On the share of Se replaced by S required for a given band gap of RbBSe3 (P2_1/c)

The aim is to find the share of Se replaced by S at which the band gap of RbBSe3 (P2_1/c) equals 1.69 eV, within a tolerance of 0.04 eV. The calculations use PW91 in ABINIT 10.8.3. The crystal structures had been relaxed beforehand with r2SCAN. The set of settings at which calculations were possible is limited to 0, 25, 58.3, 83.3 and 100 %.

The first calculation, at 0 %, gives 1.55 eV. A value that is too low at an extreme setting leaves only one direction open. Accordingly, 25 % was examined next, and it gave 1.68 eV. With this result inside the tolerance, the search is complete after two runs.